Which of 8 crystals that contain cadmium has a band gap of 2.3 eV, within 0.1 eV? We calculate the band gap one candidate at a time with PW91 in SIESTA 5.4.2. The candidates and their mean nearest-neighbour distance, as found in earlier calculations, are these:

| candidate | mean nearest-neighbour distance (Å) |
|---|---|
| CdO (rock salt) | 2.39 |
| MgCdAsCl (P-6m2) | 2.68 |
| Zn3CdTe4 (P-43m) | 2.70 |
| Zn3CdO4 (Cm) | 2.02 |
| CdHg4Se5 (I-4m2) | 2.71 |
| V2Cd2O7 (C2/m) | 1.82 |
| Cd7SeS6 (R3m) | 2.58 |
| NaCd (Pmmn) | 3.18 |

Among crystals that contain cadmium, a larger mean nearest-neighbour distance has mostly gone with a smaller band gap in earlier results, and this guides which candidate we try.

For CdO, the first crystal calculated, the band gap is 0.0 eV.

The result is below the target, which points to a crystal with a smaller mean nearest-neighbour distance. For V2Cd2O7, with a mean nearest-neighbour distance of 1.82 Å, the value obtained is 2.4 eV.

The value is within the tolerance, so the search ends with this crystal after two runs.